The question is which strain along [0001] under uniaxial stress brings the density of ReB2 (P6_3/mmc) to 12.59 g/cm³, within 0.01 g/cm³. It is answered with r2SCAN in the unnamed code. Values are available at -1, -0.5, 0, +0.5 and +1 %. Other settings have no entries.

The first run, at 0 %, gives 12.68 g/cm³. The last value was too high. It is known that stretching a crystal usually lowers its density. The next run therefore uses +1 %, and the result is 12.58 g/cm³. That is within the tolerance. In total the search took two runs. By interpolation between the runs, the value 12.59 g/cm³ lies at about +0.900 %.